**Tuning the density of Re3B (Cmcm) by varying the pressure**

At which pressure does the density of Re3B (Cmcm) come to 20.041 g/cm³, within 0.050 g/cm³? This is found out here by a series of calculations with PBEsol, carried out in GPAW. It should be kept in mind that runs are possible at 0, 5, 10, 15 and 20 GPa and at no other settings.

The search is started at 5 GPa, where 19.608 g/cm³ is obtained. A value that is too low has been obtained. As pressure raises the density, the next run is made at 15 GPa. This run yields 20.063 g/cm³. The required accuracy has been reached, and the search is finished with two runs.